Which of 10 crystals of three elements has a band gap of 5.96 eV, within 0.20 eV? To answer this, the band gap was calculated one candidate at a time using revPBE in VASP 6.6.1. The geometries were not relaxed as part of these calculations, but had been relaxed beforehand with r2SCAN.

The table below lists the known mean atomic mass of all the candidates.

```
candidate	structure	mean atomic mass (u)
Si3SnO8	P3	27.6
In3Au2Sn	R3m	142.9
In2Ge2O7	Fd-3m	44.3
AgAuSn3	C2	132.2
Si3CO8	P3	18.7
TiSi3O8	P3	21.7
Zr2Nb3N5	R-3m	53.1
ZrHf3O8	Cmmm	62.9
NbSi6C7	R3m	24.7
TaVO5	Cmmm	44.6
```

Among crystals of three elements, previous results suggest that when the mean atomic mass is higher, the band gap is mostly smaller, so this relation was used to select candidates.

The first calculation was done for Si3SnO8, and the result is 3.64 eV. Since the result is too low, I chose a crystal with a lower mean atomic mass next, namely Si3CO8 (18.7 u), and it gives 5.99 eV. That is within the tolerance, which identifies this crystal as the one being searched for.